Task: find the biaxial strain in the (001) plane at which the mean nearest-neighbour distance of SnPbTeSe (P4/mmm) reaches 3.157 Å, within 0.001 Å. Each trial is a PET-OMat-S calculation in UPET. You may choose from 0, +1.2, +2.4 and +3.6 %, and no other settings are possible.

At +2.4 %, the first run gives 3.149 Å. This is too low, and a single run does not show which way to go, so a second run is made at +3.6 %. It gives 3.141 Å. Taking a straight line through the last two points, the target falls at about +1.2 %. Running at the nearest setting, +1.2 %, gives 3.157 Å. That is close enough to 3.157 Å to lie within the tolerance, so the search stops after three runs.